**Matching a target minimum direct gap within a set of crystals of three elements**

Target: a minimum direct gap of 0.65 eV, within 0.10 eV, among 12 crystals of three elements. Candidates are calculated one at a time with RPBE in GPAW. Before these calculations, all structures had been relaxed with PBE.

For each candidate the mean atomic mass is known in advance:

```
candidate  structure  mean atomic mass (u)
SiGeO4          P2_1                  27.5
Mg2SiO4        P-3m1                  20.1
Al5InN6         P3m1                  27.8
GeSn3O8        I-42m                  46.4
AlGa2As3      P6_3mc                  65.2
ZrGe3O8         C222                  36.4
Na2Hf2O5      P4/mmm                  53.7
ScAlN2      I4_1/amd                  25.0
GaAlN2          P3m1                  31.2
ZnGa2O4       spinel                  38.4
LiAlO2          R-3m                  16.5
GaAlN2         P-4m2                  31.2
```

Earlier results for crystals of three elements show that those with a higher mean atomic mass mostly have a smaller minimum direct gap. This guides the choice of candidates. ZnGa2O4 is calculated first: 2.52 eV. A candidate with a higher mean atomic mass should bring the value down. The next one is GeSn3O8, whose mean atomic mass is 46.4 u, and it gives 0.91 eV. Above target. Na2Hf2O5, whose mean atomic mass is higher at 53.7 u, gives 2.70 eV. Against the rule of thumb, Na2Hf2O5 lies further from the target. So mean atomic mass does not decide alone. The search goes on. A candidate with a higher mean atomic mass should bring the value down. The next one is AlGa2As3, whose mean atomic mass is 65.2 u, and it gives 0.66 eV. With a target of 0.65 eV, this crystal meets the criterion, and no further crystals are needed.